## Dependence of the volume per atom of GaInCu2Se4 (I-4) on the biaxial strain in the (001) plane

For GaInCu2Se4 (I-4), the biaxial strain in the (001) plane is varied until the calculated volume per atom equals 24.59 Å³ within 0.06 Å³. All runs use PBE in GPAW 26.7.0. Calculations are available only at the settings -3, -1.5, 0, +1.5 and +3 %.

The search begins at +1.5 %, where the result is 24.38 Å³.

At this stage the value was too low. It is known that stretching a crystal usually gives it more volume. The search therefore turned to +3 %, and the result was 24.63 Å³. That result is within the tolerance, and the search is complete after two runs.